## Finding the share of Zn replaced by Cd that gives MgZn3O4 (Amm2) the wanted mean nearest-neighbour distance

This page tracks a search: what share of Zn replaced by Cd brings the mean nearest-neighbour distance of MgZn3O4 (Amm2) to 2.0259 Å, to within 0.0080 Å? The calculations use MACE-MPA-0 in MACE. The workflow accepts only 0, 33.3, 66.7 and 100 % as settings, so the answer has to come from this list.

We begin with 0 %, which gives 1.9705 Å. Our first run sits at an extreme setting, and its value comes out too low. Only settings on one side remain, so we try 33.3 % next, which gives 2.0078 Å. We keep going the same way and try 66.7 %, which gives 2.0453 Å. Our runs at 33.3 % and 66.7 % enclose 2.0259 Å, but both miss it by more than the tolerance, and no setting lies between them. We therefore report 33.3 % as the closest, with 2.0078 Å. A linear estimate places 2.0259 Å at about 49 %.